The biaxial strain in the (001) plane at which InCuSeS (I2_12_12_1) reaches a desired density

We look for the biaxial strain in the (001) plane that brings the density of InCuSeS (I2_12_12_1) to 5.704 g/cm³, within 0.010 g/cm³, using LDA calculations in GPAW. Each candidate setting must come from this list: -4.5, -3, -1.5 and 0 %.

Starting at 0 %, we get 5.551 g/cm³. The current value is too low. It is known that stretching a crystal usually lowers its density, so the search shifts to -3 % and finds 5.673 g/cm³.

We continue in the same direction to -4.5 % and obtain 5.744 g/cm³. Between -4.5 % and -3 %, which are adjacent settings, the result passes through 5.704 g/cm³ somewhere, but neither setting lands close enough. -3 % gets nearest, at 5.673 g/cm³. A straight-line estimate places the crossing at about -3.7 %.